The biaxial strain in the (001) plane that gives WO3 (ReO3 type) a chosen band gap

At what biaxial strain in the (001) plane does the band gap of WO3 (ReO3 type) come to 1.072 eV, within a tolerance of 0.006 eV? Calculations with G0W0@PBE in ABINIT are used to find out. Atomic positions and cells were taken from a prior relaxation with PBEsol. For this question the available runs cover -1, -0.5, 0, +0.5 and +1 % only.

Starting at 0 %, the calculation gives 1.053 eV. The value is too low so far, and with a single data point the direction is not yet known. The second run, at -1 %, comes out at 1.085 eV. A straight line through the last two runs reaches the target at about -0.59 %. The nearest available setting is -0.5 %, which gives 1.068 eV. This meets the target of 1.072 eV within the tolerance, and the search is complete.